Using UPET with PET-OMat-S+D3(BJ), we search for the biaxial strain in the (0001) plane at which the density of AlBAsN (P-6m2) equals 3.409 g/cm³, allowing 0.006 g/cm³. Runs can be performed at -0.5, 0, +0.5 and +1 %, but not at any intermediate setting.

Our first run is at 0 % and gives 3.427 g/cm³.
So far the value is too high. We know that stretching a crystal usually lowers its density, so the search continues with +1 % and obtains 3.370 g/cm³.
By a linear estimate the target lies near +0.32 %. The nearest setting we can use is +0.5 %, which gives 3.398 g/cm³.
Between the neighbouring settings 0 % and +0.5 % the result passes through 3.409 g/cm³, yet neither run falls within the tolerance. Of the two, +0.5 % is closer, giving 3.398 g/cm³. Interpolating linearly, we expect the target at roughly +0.31 %.